# Which biaxial strain in the (0001) plane brings GaAlP2 (R3m) to the target minimum direct gap?

Here we search for the biaxial strain in the (0001) plane at which the minimum direct gap of GaAlP2 (R3m) equals 1.454 eV to within 0.040 eV, using PBE in GPAW. The settings we can compute are limited to 0, +1.2, +2.4 and +3.6 %.

To begin with, we calculate at 0 % and get 1.727 eV. A first run at the outermost setting gave a value that was too high. The only way to go from there is toward the other end, so we tried +1.2 % next and got 1.472 eV. This meets the target of 1.454 eV within the tolerance, so no further runs are needed.